There are 13 crystals of space group Cm to choose from. The aim is an effective electron mass of 0.23 mₑ, within 0.04 mₑ. Candidates are calculated one after the other with PBEsol in Quantum ESPRESSO 7.5. The table below gives the band gap for each candidate. These values come from earlier calculations.

| candidate | band gap (eV) |
|---|---|
| Al2GaIn2As5 | 0.526 |
| Y2HfSiO7 | 4.649 |
| Sc3Al2GaN6 | 2.529 |
| Si3PbC4 | 1.460 |
| NbVMoO8 | 1.023 |
| Al4In2As5P | 1.155 |
| Li4SiGeO6 | 4.190 |
| Cs2IBrO6 | 3.079 |
| Mg3Zn5O8 | 1.476 |
| ZnCd3Se4 | 0.567 |
| Sc2AlBiO6 | 1.788 |
| SrHfTa2O8 | 3.236 |
| Al3GaIn2As3P3 | 1.253 |

For crystals of space group Cm, earlier results link band gap and effective electron mass. When the band gap is larger, the effective electron mass is mostly larger as well. This guides the search.

First, Al4In2As5P is calculated. Its effective electron mass is 0.10 mₑ. The value lies below the target. So the next candidate should have a larger band gap. We take Mg3Zn5O8, whose band gap is 1.476 eV. The result is 0.23 mₑ. The result lies within the tolerance. So this is the crystal sought.